Search among crystals that contain nitrogen for a target minimum direct gap

Using HSE06 in the unnamed code, we calculate the minimum direct gap of 10 crystals that contain nitrogen one by one until one reaches 1.484 eV within 0.100 eV. Known mean nearest-neighbour distance of the candidates, from earlier calculations:

| candidate | structure | mean nearest-neighbour distance (Å) |
|---|---|---|
| Hf2CN4 | P-3m1 | 1.7150 |
| Lu2TaN3O | Immm | 2.0366 |
| MgSn3C4N8 | R-3m | 1.5282 |
| Ga4SbAs4N | R3m | 2.3478 |
| GeN2 | Pa-3 | 1.6261 |
| HfZnN2 | P3m1 | 2.0343 |
| Lu3Si5N9O | Pbcm | 1.8036 |
| Y3Si5N9O | Pbcm | 1.8098 |
| AlGa4P4N | R3m | 2.2315 |
| ZnCN2 | I-42d | 1.4134 |

In earlier results for crystals that contain nitrogen, the minimum direct gap is mostly smaller where the mean nearest-neighbour distance is larger. This is used to pick candidates.

The first calculation, for MgSn3C4N8, gives 2.744 eV. Above target. The next candidate, Lu3Si5N9O, has a larger mean nearest-neighbour distance of 1.8036 Å and gives 4.506 eV. The result for Lu3Si5N9O moved away from the target, against the rule of thumb, so mean nearest-neighbour distance is not all that counts. The search continues. Since the value is too high, we pick Ga4SbAs4N, whose mean nearest-neighbour distance is larger at 2.3478 Å. The result is 1.418 eV. This crystal is therefore the one looked for. Search complete after three runs.